Finding a wanted mean nearest-neighbour distance among crystals of space group Pmm2

Which of 11 crystals of space group Pmm2 has a mean nearest-neighbour distance of 2.5075 Å, to within 0.0200 Å? We calculate the mean nearest-neighbour distance one candidate at a time with SevenNet-0 in SevenNet 0.13.0.

The mean atomic mass is already known for every candidate and is listed below.

```
candidate      mean atomic mass (u)
Ba4ZrTi2SnO12                    52
MgHf2Nb                         119
TiWO5                            45
AlGaIn2As2P2                     67
ScAlAsP                          44
ZrHfPb2O6                        78
Al2InBP4                         38
RhRu11                          101
HgPbSeS                         130
TiNbCo2                          65
TaW2MoC4                         87
```

The choice is guided by a trend seen in earlier results for crystals of space group Pmm2: a higher mean atomic mass mostly means a larger mean nearest-neighbour distance. We start with TiWO5, which gives 1.8506 Å. Since the value is too low, we move to MgHf2Nb, which has a higher mean atomic mass (119 u). The result is 2.9892 Å. Linear estimation from the last two results points to a mean atomic mass of about 88 u. Next is TaW2MoC4, closest at 87 u, giving 2.2072 Å. A linear estimate from the last two results places the target near a mean atomic mass of 99 u. The closest remaining candidate is RhRu11, with 101 u. It gives 2.6144 Å. The search ends here without a match. Going by the results so far and the rule that guided the search, the crystal we want should have a mean atomic mass between 87 u and 101 u, but none of the candidates we have not yet tried falls in that range. The closest result was that of RhRu11, at 2.6144 Å.